At which biaxial strain in the (110) plane does the band gap of LaYSc2O6 (I-42m) reach 3.122 eV, within 0.020 eV? This is answered here by calculations with PBEsol in VASP 6.6.1. For reference, the available settings are 0, +0.5, +1 and +1.5 %, and no others.

The search starts at 0 %, with a result of 3.234 eV.

A value above the target at the outermost setting leaves settings on one side only. The next, +1 %, yields 3.081 eV.

A linear estimate based on the two most recent runs points to about +0.73 %. Running at the nearest setting, +0.5 %, gives 3.158 eV.

No setting meets the target of 3.122 eV. The neighbouring settings +0.5 % and +1 % give results on either side of it, and both fall outside the tolerance. Of these, +0.5 % comes closest at 3.158 eV. Interpolating linearly, the target would be reached at about +0.73 %.